The question: at which strain along [0001] under uniaxial stress does the Fermi velocity of NbB2 (P6/mmm) reach 8.43 ×10⁵ m/s, within 0.01 ×10⁵ m/s? We answer it with PBEsol calculations in the unnamed plane-wave code. Runs are possible only at -2, -1, 0, +1 and +2 %.

Starting at 0 % gives 8.28 ×10⁵ m/s. That is below the target. A single run cannot tell the direction, so we also try −2 %. It gives 8.44 ×10⁵ m/s.

This is within the tolerance. The search ends after two runs. Between the runs, an interpolation puts exactly 8.43 ×10⁵ m/s at about −1.88 %.